We search 16 crystals of space group P-6m2 for a formation energy of -1.2486 eV/atom, within 0.0700 eV/atom, running r2SCAN in the unnamed code for one candidate at a time.

The mean atomic masses of all candidates are available beforehand and listed here:

| candidate | mean atomic mass (u) |
|---|---|
| Y2GaInO6 | 45.83 |
| Y2BeAs2Te | 77.38 |
| W2SiGe | 117.10 |
| TaNb2C3 | 67.13 |
| Si2GeSn | 61.88 |
| ZnCdO2 | 52.45 |
| TaMo2N3 | 69.15 |
| ZrTaAlC | 77.79 |
| Ca3SiTe | 55.18 |
| Zr3HfNb4N8 | 58.49 |
| Rh9Mo | 102.21 |
| LiY6Ag | 81.03 |
| Eu3BiP | 139.17 |
| ZrNb2RuN4 | 54.27 |
| Zr2HfNbN4 | 63.73 |
| La2ZnGaNi8 | 73.54 |

Among crystals of space group P-6m2, a higher mean atomic mass has mostly gone with a higher formation energy in earlier results, and this guides which candidate we try.

For ZrTaAlC, the first crystal calculated, the formation energy is -0.7016 eV/atom.

That result is too high, so a crystal with a lower mean atomic mass comes next: Si2GeSn, whose mean atomic mass is 61.88 u. It gives 0.1333 eV/atom.

The result for Si2GeSn moved away from the target, against the rule of thumb, so the mean atomic mass is not all that counts. The search goes on. Being too high, the result pointed to a lower mean atomic mass. Y2GaInO6 (45.83 u) was calculated next and gave -2.9080 eV/atom.

Following a straight line through the last two points, we look for a mean atomic mass near 54.59 u. That leads to ZrNb2RuN4 (54.27 u), with a result of -0.8141 eV/atom.

A straight line through the last two results puts the target at a mean atomic mass of about 52.52 u. Of the remaining candidates, ZnCdO2 comes closest, with 52.45 u, and gives -1.2637 eV/atom.

This crystal meets the target, and the search ends after five runs.